## Screening of point defects in crystals that contain molybdenum by defect formation energy

Which of 13 point defects in crystals that contain molybdenum has a defect formation energy of 6.96 eV, within 0.20 eV? The defect formation energy is calculated for one candidate at a time, with LDA in CP2K. Earlier calculations give the outward shift of the neighbours for every candidate. These values are listed here.

```json
[
  {"candidate": "MoTeSe", "crystal structure": "Cm", "defect": "Mo vacancy (next to 1 Se and 5 Te), cell of 23 atoms", "mean outward shift of neighbours (Å)": -0.08},
  {"candidate": "TiMoTe4", "crystal structure": "P-6m2", "defect": "Mo-on-Ti antisite, +1.5% biaxial strain in the (0001) plane, cell of 24 atoms", "mean outward shift of neighbours (Å)": -0.02},
  {"candidate": "Mo2TeS3", "crystal structure": "P3m1", "defect": "S vacancy (site 3 of 3), cell of 23 atoms", "mean outward shift of neighbours (Å)": -0.03},
  {"candidate": "Mo4Se7S", "crystal structure": "Pm", "defect": "S-on-Se antisite (site 4 of 7), cell of 24 atoms", "mean outward shift of neighbours (Å)": -0.03},
  {"candidate": "Mo4Te2Se5S", "crystal structure": "Pm", "defect": "S-on-Te antisite (site 1 of 2), cell of 24 atoms", "mean outward shift of neighbours (Å)": -0.05},
  {"candidate": "Mo4Te3Se2S3", "crystal structure": "Cm", "defect": "Mo vacancy (next to 1 S, 2 Se and 3 Te), cell of 23 atoms", "mean outward shift of neighbours (Å)": -0.03},
  {"candidate": "ZrMoS4", "crystal structure": "Pmma", "defect": "Zr vacancy, cell of 23 atoms", "mean outward shift of neighbours (Å)": -0.14},
  {"candidate": "MoS2", "crystal structure": "P6_3/mmc", "defect": "S vacancy, +0.75% biaxial strain in the (0001) plane, cell of 23 atoms", "mean outward shift of neighbours (Å)": -0.02},
  {"candidate": "TiMoTe2Se2", "crystal structure": "P-6m2", "defect": "Te vacancy, cell of 23 atoms", "mean outward shift of neighbours (Å)": 0.29},
  {"candidate": "ZrMoTe2Se2", "crystal structure": "Pm", "defect": "Se-on-Te antisite (3-fold site), cell of 24 atoms", "mean outward shift of neighbours (Å)": -0.01},
  {"candidate": "TiMoSe4", "crystal structure": "P-6m2", "defect": "Se vacancy (next to 3 Ti), cell of 23 atoms", "mean outward shift of neighbours (Å)": 0.25},
  {"candidate": "Mo2TeSe2S", "crystal structure": "P3m1", "defect": "Mo-on-Se antisite (site 1 of 2), cell of 24 atoms", "mean outward shift of neighbours (Å)": -0.14},
  {"candidate": "Mo2TeSe3", "crystal structure": "P3m1", "defect": "Te-on-Se antisite (site 3 of 3), cell of 24 atoms", "mean outward shift of neighbours (Å)": 0.05}
]
```

The search relies on earlier results for point defects in crystals that contain molybdenum. In these, the defect formation energy is mostly lower where the outward shift of the neighbours is larger. The Te-on-Se antisite in Mo2TeSe3 is calculated first. It gives 0.75 eV. Too low. So the next pick has a smaller outward shift of the neighbours. The Zr vacancy in ZrMoS4, with −0.14 Å, gives 6.88 eV. The target was 6.96 eV. This crystal meets it. No further candidates are needed.